The question is which biaxial strain in the (001) plane brings the density of NiPdSi2 (P2_1/m) to 6.577 g/cm³, within 0.007 g/cm³. Calculations with PW91 in VASP answer it. The set of possible settings is limited to -0.75, 0, +0.75 and +1.5 %.

At −0.75 %, the first result is 6.724 g/cm³. So far the result is too high. Since stretching a crystal usually lowers its density, the next setting is 0 %. It gave 6.674 g/cm³. The linear estimate from the last two runs is about +1.46 %. The closest setting on offer is +1.5 %. The result is 6.579 g/cm³. The result lies within the tolerance. No further runs are needed.